Using MACE-MPA-0 in MACE, we calculate the estimated Vickers hardness of 11 crystals of 5 elements one after another until one reaches 5.13 GPa within 0.08 GPa.

Earlier calculations provide the mean nearest-neighbour distance for every candidate, as the following table shows.

| candidate | structure | mean nearest-neighbour distance (Å) |
|---|---|---|
| AlGa2InSb3P | Pm | 2.5562 |
| AlGa3InAs4N | Cm | 2.3066 |
| Al4Ga4As5PN2 | Cm | 2.1627 |
| Al2Ga4Sb2AsP3 | Cm | 2.4463 |
| In6Sb2As2PN | P1 | 2.4842 |
| Al2GaBP3N | Amm2 | 1.9870 |
| AlGaInAsP2 | Cm | 2.4338 |
| Al2In4B2Sb3As5 | Amm2 | 2.4030 |
| Al2Ga3InAs3N3 | P31m | 2.1113 |
| Al2GaIn3Sb3As3 | Pmm2 | 2.6101 |
| AlGa2In3As4P2 | C222 | 2.5013 |

Among crystals of 5 elements, a larger mean nearest-neighbour distance mostly goes with a lower estimated Vickers hardness in earlier results. We use this trend to choose the next candidate.

A first calculation for AlGa2InSb3P gives 3.62 GPa. Since the result is too low, the next candidate has a smaller mean nearest-neighbour distance. For AlGa3InAs4N (2.3066 Å), we obtain 4.70 GPa. The straight line through the last two results meets the target at a mean nearest-neighbour distance of about 2.2072 Å, so Al4Ga4As5PN2, with 2.1627 Å, comes next. It gives 5.11 GPa. The result identifies this crystal as the one sought.